Among 14 crystals that contain lithium, we are looking for a maximum zone-centre phonon frequency without LO shift of 635.69 cm⁻¹, within 20.00 cm⁻¹, calculating one candidate after another with PBE in VASP.

Here is the volume per atom of every candidate, as found in earlier calculations.

| candidate | volume per atom (Å³) |
|---|---|
| LiNiBrO6 (P312) | 10.734 |
| LiAg2Sn (Heusler) | 18.666 |
| LiGa2 (fluorite) | 17.893 |
| Na3LiI4 (P-43m) | 42.478 |
| Li2TaAsO6 (P4/m) | 10.515 |
| Ca4LiGaAs4 (Cm) | 24.627 |
| NaLiTe (P4/nmm) | 25.326 |
| Na5LiS6 (Amm2) | 21.953 |
| NaLiSi2 (Imm2) | 26.507 |
| LiCuCl2 (P4/mmm) | 17.004 |
| LiZnB2 (P-6m2) | 10.440 |
| Li3La (Cu3Au type) | 27.166 |
| Li2NbVO6 (R-3) | 10.096 |
| Li8Te3O (Pm-3m) | 18.722 |

Among crystals that contain lithium, a larger volume per atom has mostly gone with a lower maximum zone-centre phonon frequency without LO shift in earlier results, so that is our guide here.

The search opens with LiAg2Sn. Its maximum zone-centre phonon frequency without LO shift is 261.70 cm⁻¹.

That is too low, so we moved to a crystal with a smaller volume per atom: Li2NbVO6, at 10.096 Å³. It gives 838.81 cm⁻¹.

Drawing a straight line through the two latest results, the target should sit at a volume per atom of roughly 13.112 Å³. Among those left, LiNiBrO6 is nearest at 10.734 Å³. Its result is 642.60 cm⁻¹.

With that, we have found the crystal we wanted, and no further candidates need checking.